This section describes a search among 10 crystals that contain mercury for one whose mean nearest-neighbour distance equals 2.370 Å, within 0.010 Å. Each candidate is calculated individually with Stillinger-Weber in LAMMPS 22 Jul 2025.

The mean atomic mass is already known for each candidate and is listed in the following table.

```
candidate       structure  mean atomic mass (u)
Hg6Te5S             P-4m2                156.13
Zn3HgTe4             P3m1                113.39
Zn2HgTe3             P3m1                119.02
Zn5Hg3S8               Pm                 74.07
CdHgSeS              Pmm2                106.01
Cd2Hg3Te4Se            C2                141.60
Zn2Cd2Hg2Se3S3         Pm                 90.82
Zn3HgSe4               Cm                 89.08
Cd2Hg2TeSe3          P3m1                123.81
Hg6TeSe2S3             Cm                132.11
```

Earlier results for crystals that contain mercury show that those with a higher mean atomic mass mostly have a larger mean nearest-neighbour distance. This relation is used to guide the choice of candidates. The first candidate is Zn2HgTe3, whose mean nearest-neighbour distance comes out as 2.662 Å. This is too high, so a crystal with a lower mean atomic mass is chosen next: Zn5Hg3S8, with a mean atomic mass of 74.07 u. It gives 2.376 Å. This crystal is therefore the one sought, and the search ends after two runs.